**Search of crystals that contain gallium for a given band gap**

Target: a band gap of 2.66 eV within 0.08 eV, among 12 crystals that contain gallium. Each candidate is calculated in turn with rSCAN in VASP.

Earlier calculations provide the mean nearest-neighbour distance of every candidate, listed below.

```
candidate     structure  mean nearest-neighbour distance (Å)
Ga4As3P              Cm                               2.4071
GaIn2Sb2As         P3m1                               2.6662
LiGaTe2           I-42d                               2.6662
Sc2GaN3           P-3m1                               2.1939
GaAs          rock salt                               2.6638
AlGaInSb3          P3m1                               2.6961
AlGaAsN            Pmm2                               2.0956
GaBi        zinc blende                               2.7548
Sc3GaN4            Pmmm                               2.1969
Li3AlGa2O6         C2/m                               1.8793
AlGa2Sb3          I-4m2                               2.6630
Ga2TeS           P4/mmm                               2.7941
```

In earlier results for crystals that contain gallium, the band gap is mostly smaller where the mean nearest-neighbour distance is larger. Candidates are chosen accordingly.

First candidate: Sc2GaN3, giving 1.17 eV.

Too low. Next is Li3AlGa2O6, whose mean nearest-neighbour distance is smaller at 1.8793 Å, giving 2.66 eV.

This crystal meets the target 2.66 eV within the tolerance and ends the search after two runs.